Using VASP 6.6.1 with PBE+D3(BJ), candidates among 8 crystals with the rock-salt structure that contain selenium are calculated one by one until one has a lattice parameter a of 5.840 Å, within 0.020 Å. The mean atomic mass, already known, is listed for each candidate:

| candidate | mean atomic mass (u) |
|---|---|
| AuSe | 137.97 |
| ScSe | 61.96 |
| GaSe | 74.35 |
| ZnSe | 72.18 |
| InSe | 96.90 |
| BiSe | 143.98 |
| CdSe | 95.69 |
| CuSe | 71.26 |

Choice of candidate uses a trend from earlier results: among crystals with the rock-salt structure that contain selenium, those with a higher mean atomic mass mostly have a larger lattice parameter a.

The first calculation, for ScSe, gives 5.404 Å. To bring the value up, CdSe is chosen (mean atomic mass 95.69 u, higher). Result: 5.660 Å. The result is below target. Next comes InSe, whose mean atomic mass is higher at 96.90 u, and it gives 5.841 Å. This is the crystal that was looked for, so the search stops here.